## Matching a wanted electron affinity within films with (001) faces

This section looks for an electron affinity of 2.82 eV, within 0.10 eV, among 9 films with (001) faces. We compute the electron affinity of each candidate separately, with LDA in VASP 6.6.1. All structures were first relaxed with r2SCAN. The calculations here used those structures. Earlier calculations provide the band gap for each candidate, as listed in the table.

```
candidate	crystal structure	film	band gap (eV)
SiGe(001)	C2/c	9.6 Å, H-capped	0.5
Y2HfO5(001)	Cmcm	16.1 Å	3.1
RbCl(001)	rock salt	6.7 Å	4.6
GaAs(001)	Pa-3	10.4 Å	0.5
SrS(001)	rock salt	12.0 Å	2.3
NaBrO3(001)	P2_13	13.3 Å	4.4
CuAgCl2(001)	–	11 Å, Cu at the surface	0.3
CsI3(001)	Pnma	10.1 Å	1.9
LiAgCl2(001)	–	11 Å, Li at the surface	1.8
```

For films with (001) faces, a larger band gap mostly goes with a smaller electron affinity. The search uses this trend to pick candidates.

The first candidate is GaAs(001). Its electron affinity comes out at 4.46 eV. This is too high. So a crystal with a larger band gap is next: Y2HfO5(001), with a band gap of 3.1 eV. It gives 1.57 eV. The last two results define a straight line. It meets the target at a band gap of about 2.0 eV. CsI3(001), at 1.9 eV, is nearest among those left. It yields 4.22 eV. The last two results suggest, on a straight line, a band gap of about 2.5 eV. So SrS(001) comes next, with 2.3 eV. It gives 2.44 eV. The target was 2.82 eV. By the data and the search rule, the wanted band gap lies between 1.9 eV and 2.3 eV. None of the remaining candidates lies in this range. The closest was SrS(001), at 2.44 eV. So the search found no crystal.